# Finding the strain along [110] under uniaxial stress that gives BiClO (P4/nmm) a desired minimum optical phonon frequency

To find out which strain along [110] under uniaxial stress gives BiClO (P4/nmm) a minimum optical phonon frequency of 64 cm⁻¹, within 1 cm⁻¹, we carry out a series of PBE+D3(BJ) calculations in VASP 6.6.1. Calculations are available only at the following settings: 0, +1.5, +3 and +4.5 %.

Starting at +1.5 %, the result is 67 cm⁻¹. The value is too high, and the direction to move is not yet known, so a second run follows at +4.5 %. It yields 52 cm⁻¹. The target lies between the results at +1.5 % and +4.5 %, so we try +3 %, which lies between them. It gives 64 cm⁻¹. This is close enough to 64 cm⁻¹ to end the search, which took three runs in total.